The aim is to find the biaxial strain in the (0001) plane at which the mean nearest-neighbour distance of LiNbO2 (P6_3/mmc) reaches 2.133 Å, within 0.002 Å. This is determined by calculations with PBEsol in VASP. Calculations are available only at the following settings: 0, +1, +2 and +3 %.

The search starts at 0 %, with a result of 2.110 Å. It is known that stretching a crystal usually moves its atoms apart. As the value was too low, the search moved to +1 %, and the result was 2.122 Å. From a straight line through the two latest runs, the target lies at about +1.9 %. The nearest setting available is +2 %. It gives 2.133 Å. This is within the tolerance, and the search was stopped after three runs.